Here the question is which of 9 crystals of space group P-43m reaches a minimum direct gap of 1.151 eV, within 0.050 eV. We answer it by calculating one candidate after another with PBEsol in VASP 6.6.1. Before these calculations, the crystal structures had been relaxed with PBE. The following table gives the known mean atomic mass of all candidates.

\begin{tabular}{lr}
\hline
candidate & mean atomic mass (u) \\
\hline
NaLi4Ag3S4 & 41.88 \\
Mg4Cu4AsP3 & 43.27 \\
Al3GaP4 & 34.32 \\
Li4Zn4AsP3 & 38.09 \\
Ga3InP4 & 55.99 \\
MgZn3O4 & 35.56 \\
Na4Zn4AsP3 & 43.44 \\
ScAl3N4 & 22.74 \\
MgCd3O4 & 53.19 \\
\hline
\end{tabular}

The choice follows a trend from earlier results for crystals of space group P-43m: those with a higher mean atomic mass mostly have a smaller minimum direct gap. For the first candidate, Al3GaP4, the calculation gives 1.539 eV. Too high, so we pick a crystal with a higher mean atomic mass. The choice is Li4Zn4AsP3, at 38.09 u, which gives 0.945 eV. The last two results, joined by a straight line, reach the target at a mean atomic mass of about 36.78 u. Next comes MgZn3O4, the closest left at 35.56 u, which gives 1.177 eV. This crystal is the one the search looks for, so the search ends.